This section follows a search for the strain along [001] under uniaxial stress at which the mean nearest-neighbour distance of Sr2ZrTiO6 (I4/m) equals 2.0976 Å within 0.0005 Å, using PBEsol in the unnamed plane-wave code. The calculations can only be run at the following settings: -1, -0.5, 0, +0.5 and +1 %.

The first run, at +1 %, gives 2.0995 Å.

As stretching a crystal usually moves its atoms apart, and the present value is too high, the search moves towards +0.5 %. With this setting we obtain 2.0979 Å. Since this lies within the tolerance, no further runs are needed. In total the search took two runs.